**Screening films that contain aluminium by surface energy**

Among 13 films that contain aluminium, we want one whose surface energy is 1.81 J/m², within 0.04 J/m². The surface energy is calculated for each candidate in turn, with MEAM in LAMMPS 22 Jul 2025.

For each candidate, the mean nearest-neighbour distance from earlier calculations is listed below.

```json
[
  {"candidate": "MgAl5(010)", "crystal structure": "C2/m", "film": "5.8 Å", "mean nearest-neighbour distance (Å)": 2.819},
  {"candidate": "Al2Co(11-20)", "crystal structure": "CdI2 type", "film": "6.9 Å", "mean nearest-neighbour distance (Å)": 2.383},
  {"candidate": "Al3Ni2(0001)", "crystal structure": "P-3m1", "film": "9.8 Å", "mean nearest-neighbour distance (Å)": 2.436},
  {"candidate": "Al3Fe4(001)", "crystal structure": "I4/mmm", "film": "9.8 Å", "mean nearest-neighbour distance (Å)": 2.496},
  {"candidate": "AlN(110)", "crystal structure": "zinc blende", "film": "7.7 Å", "mean nearest-neighbour distance (Å)": 1.874},
  {"candidate": "MgAl2(11-20)", "crystal structure": "P-3m1", "film": "7.4 Å", "mean nearest-neighbour distance (Å)": 2.802},
  {"candidate": "Al6Co(001)", "crystal structure": "C2/m", "film": "12.7 Å", "mean nearest-neighbour distance (Å)": 2.604},
  {"candidate": "AlFe3(111)", "crystal structure": "Cu3Au type", "film": "10.4 Å", "mean nearest-neighbour distance (Å)": 2.545},
  {"candidate": "Al3Pt2(10-10)", "crystal structure": "P-3m1", "film": "10.9 Å", "mean nearest-neighbour distance (Å)": 2.538},
  {"candidate": "MgAl4(001)", "crystal structure": "C2/m", "film": "12.5 Å", "mean nearest-neighbour distance (Å)": 2.849},
  {"candidate": "AlCoNi(110)", "crystal structure": "half-Heusler", "film": "7.8 Å", "mean nearest-neighbour distance (Å)": 2.384},
  {"candidate": "Al7Co(110)", "crystal structure": "P2/m", "film": "12.1 Å", "mean nearest-neighbour distance (Å)": 2.607},
  {"candidate": "AlPt(110)", "crystal structure": "CsCl type", "film": "4.3 Å", "mean nearest-neighbour distance (Å)": 2.660}
]
```

Earlier work on films that contain aluminium gives a useful rule of thumb: larger mean nearest-neighbour distance, mostly lower surface energy. That is what steers the next pick.

1. First up is Al6Co(001), with a surface energy of 0.95 J/m².
2. Since the value is too low, we try AlN(110), which has a smaller mean nearest-neighbour distance of 1.874 Å. Result: 1.80 J/m².

This crystal fits the requirement, which wraps up the search after two runs.